Which of 10 crystals of three elements has a band gap of 1.402 eV, within 0.300 eV? Calculations in VASP with G0W0@PBE answer this, one candidate after another. All structures had already been relaxed with PBEsol. This is a different method from the one used for the values. The table below lists the mean atomic mass of each candidate. These values are already known.

```
candidate     structure  mean atomic mass (u)
NaLi2F3            Immm                    16
NaHO               Cmcm                    13
MgPbN2             R-3m                    65
BaMg2Sb2          P-3m1                    86
MgBe3O4              Pm                    14
Zn3SeS2            P3m1                    57
NaIO4            I4_1/a                    36
GaAl3As4          P-43m                    56
Tl2SnCl6          Fm-3m                    82
LiCdP      half-Heusler                    50
```

Within crystals of three elements, crystals with a higher mean atomic mass mostly show a smaller band gap. This comes from earlier results. It guides which candidate we try. The search begins with NaLi2F3, which gives 11.846 eV. The value lies above the target. So the next candidate should have a higher mean atomic mass. We take BaMg2Sb2, whose mean atomic mass is 86 u. The result is 1.439 eV. This crystal meets the target within the tolerance. No further candidates are needed.